The goal is a crystal with an effective electron mass of 0.39 mₑ, within 0.01 mₑ, from a pool of 12 crystals that contain phosphorus. Calculations with SCAN, run in VASP, check the candidates one by one. All geometries had first been relaxed with PBEsol, a different method from the one used here. The following table lists the band gap of the candidates, known from earlier calculations.

| candidate | structure | band gap (eV) |
|---|---|---|
| Al5InAs4P2 | Pmm2 | 1.512 |
| Al5SbAs2P2 | I-4m2 | 1.171 |
| Al5Sb2As2P | Cm | 1.075 |
| Ga5SbAs2P2 | I-4m2 | 0.717 |
| AlIn2Sb2P | I-4m2 | 0.472 |
| Na3Li3P2 | Pmmm | 0.875 |
| AlGaSbP | Pmm2 | 0.461 |
| B7As2P3N2 | Imm2 | 0.328 |
| K4HgP2 | R-3m | 1.335 |
| Al3PN2 | Cmc2_1 | 2.940 |
| NaPH4O5 | P2_1/m | 6.006 |
| Al2AsP | R3m | 1.683 |

Within crystals that contain phosphorus, earlier results link a larger band gap to a larger effective electron mass in most cases. That link steers the choice. The search starts with Ga5SbAs2P2, whose effective electron mass turns out to be 0.06 mₑ. The value falls short, which calls for a larger band gap. Next comes NaPH4O5, with 6.006 eV, and it yields 0.51 mₑ. Since the result is too high, the search turns to Al3PN2, whose band gap is smaller at 2.940 eV. Its result is 0.39 mₑ. The value lies within the tolerance, which makes this crystal the answer to the search.